How the biaxial strain in the (110) plane controls the Fermi velocity of ZnCu (CsCl type)

The task is to find the biaxial strain in the (110) plane at which ZnCu (CsCl type) has a Fermi velocity of 13.15 ×10⁵ m/s, to within 0.02 ×10⁵ m/s, using calculations with PBE in VASP. You are limited to the settings -3.6, -2.4, -1.2 and 0 %, and no runs can be made at values in between.

We begin with a run at −2.4 %, which gives 13.02 ×10⁵ m/s. That is below the target, but one point is not enough to know in which direction to move. A second run at −1.2 % gives 12.91 ×10⁵ m/s.

If we draw a straight line through the two most recent results, it meets the target near −3.8 %. We therefore run at −3.6 %, the closest setting we can use, and get 13.16 ×10⁵ m/s. That is close enough to the target of 13.15 ×10⁵ m/s, and the search stops after three runs.

The following table gathers the runs just described, keeping the order in which they were done.

```
strain (%)  mean Fermi velocity (×10⁵ m/s)
−2.4                                 13.02
−1.2                                 12.91
−3.6                                 13.16
```